Question: which of 17 crystals that contain selenium has an effective hole mass of 0.76 mₑ, within 0.03 mₑ? We calculate the effective hole mass one candidate at a time, using TPSS in VASP.

The minimum direct gap of every candidate is already known from earlier calculations. Here they are.

```
candidate	minimum direct gap (eV)
Mg2AlAgSe4 (I-42m)	2.014
CdSe (wurtzite)	0.771
Mg3Te2Se (Imm2)	2.385
HfSe2 (Pca2_1)	1.195
MgCd2Se2S (P3m1)	1.056
Pb2SeS (P3m1)	1.304
Zn3Te2Se (Imm2)	1.233
Mg2HgSeS2 (P3m1)	0.787
CdPbSe2 (R-3m)	0.839
MgHgTeSe (R3m)	0.373
Bi2Sb2Te5Se (Pm)	0.475
MgPb2Se2S (P3m1)	0.780
CdSe (zinc blende)	0.706
Hf2SeN2 (P-3m1)	1.882
ZnSe (zinc blende)	1.457
Cd3Te2Se (Imm2)	0.668
Sb2As2Te5Se (Pm)	0.380
```

For crystals that contain selenium, earlier results link minimum direct gap and effective hole mass. A larger minimum direct gap usually means a larger effective hole mass. The choice follows that link.

The search begins with Pb2SeS, which gives 0.29 mₑ. This is too low. So we pick a crystal with a larger minimum direct gap: Hf2SeN2, at 1.882 eV. It gives 0.38 mₑ. The value falls short. Mg3Te2Se has a larger minimum direct gap, namely 2.385 eV. We calculate it and get 0.78 mₑ. This crystal matches the target within the tolerance. The search is done.